For PdPtGe2 (Pmc2_1), the share of Ge replaced by Si is sought at which the lattice parameter a equals 3.545 Å, with a tolerance of 0.005 Å. The values are obtained from calculations with LDA in SIESTA. For this purpose, computations are limited to the values 0, 25, 50, 75 and 100 %.

A first calculation is carried out at 0 % and returns 3.623 Å.
The search began at the edge of the range of settings, where the computed value proved too high. All remaining candidates lie on a single side, and among them 25 % is examined next, with a result of 3.591 Å.
The last two runs, joined by a straight line, indicate the target at roughly 61 %. The closest setting that can be used is 50 %, where the result is 3.577 Å.
The last run approached the target but did not reach it. Continuing in the same direction, a calculation at 75 % returns 3.542 Å.
The result is therefore close enough to the target of 3.545 Å, and the search ends after four runs.
The exact target of 3.545 Å would, according to interpolation between the runs, be attained at about 72.9 %.

All of the runs are collected below, in the sequence in which they were made.

```
share replaced (%)  a (Å)
0                   3.623
25                  3.591
50                  3.577
75                  3.542
```